Finding the biaxial strain in the (001) plane that gives W (bcc) a chosen mean nearest-neighbour distance

The mean nearest-neighbour distance of W (bcc) is to be brought to 2.7193 Å, within 0.0020 Å, by a suitable choice of biaxial strain in the (001) plane. The calculations use PBEsol in the unnamed plane-wave code. For this question the available settings are -3, -2, -1 and 0 %. No other values can be computed.

Starting at −2 %, the calculation gives 2.7095 Å. It is known that stretching a crystal usually moves its atoms apart. As the value obtained so far is too low, the search moves to −1 %, and the result there is 2.7200 Å. This is within the tolerance of the target, so the search ends after two runs. Between the runs, the value would equal 2.7193 Å at roughly −1.07 %.